This section finds the biaxial strain in the (001) plane at which Al2GeSe (I-42d) has an effective hole mass of 0.441 mₑ, within 0.004 mₑ. The runs use PBEsol in GPAW. Runs are available only at -2.4, -1.6, -0.8 and 0 %.

The search starts at 0 %. This gives 0.521 mₑ.

Too high a result at the end of the range leaves only one direction open. The first run gave such a result. The next run therefore uses -0.8 %. It yields 0.490 mₑ.

A straight line through the last two points crosses the target at about -2.06 %. The run at -2.4 %, the nearest setting, gives 0.440 mₑ.

The result is close enough to the target. The search took three runs.